This search looks for the biaxial strain in the (11-20) plane giving Ti2Pt2SiGe (R3m) a volume per atom of 16.714 Å³, with a tolerance of 0.030 Å³. Each run is a PET-MAD-S 1.6+D3(BJ) calculation in UPET. Only -1, 0, +1 and +2 % are on offer as run settings.

At +2 % the calculation returns 17.265 Å³. Current result too high. Physically, stretching a crystal usually gives it more volume. That points towards 0 %, which returns 16.915 Å³. On a straight line through the last two results, the target would lie at about -1.1 %. The nearest setting to hand is -1 %. It gives 16.720 Å³. That meets the target: -1 %, with 16.720 Å³, after three runs in all.

Table of runs below, listed in the order they were carried out.

| strain (%) | volume per atom (Å³) |
|---|---|
| 2 | 17.265 |
| 0 | 16.915 |
| -1 | 16.720 |